We determine the strain along [11-20] under uniaxial stress at which the volume per atom of ZrVC2 (R-3m) reaches 10.36 Å³ within 0.01 Å³, using LDA calculations in SIESTA. We considered exclusively the values -3.6, -2.4, -1.2 and 0 %.

The first run, at 0 %, gives 10.49 Å³. Because stretching a crystal usually gives it more volume, a result that is too high points to -1.2 % as the next setting. This run gives 10.43 Å³.

Linear estimation from the last two points suggests about -2.6 %, so -2.4 % is run next, yielding 10.36 Å³. This lies within the tolerance of the target, so the search ends after three runs.